### Finding the biaxial strain in the (0001) plane at which HfTe2 (CdI2 type) reaches a chosen Fermi velocity

Calculations with LDA in PySCF are used to find out which biaxial strain in the (0001) plane brings the Fermi velocity of HfTe2 (CdI2 type) to 4.480 ×10⁵ m/s, to within 0.050 ×10⁵ m/s. The crystal structures used here had been relaxed beforehand with a different method, PBE+D3(BJ). Calculations can only be carried out at the following settings: 0, +1.2, +2.4 and +3.6 %.

The value at 0 %, the first setting tried, is 5.233 ×10⁵ m/s. Since the first result was too high and it came from the setting at the very end of the range, the search had to move in the only direction left. This led to +1.2 %, which gave 4.852 ×10⁵ m/s. A straight line through the last two runs reaches the target at about +2.4 %. The nearest setting available is +2.4 %, which gives 4.493 ×10⁵ m/s. With this value inside the tolerance, the search is finished.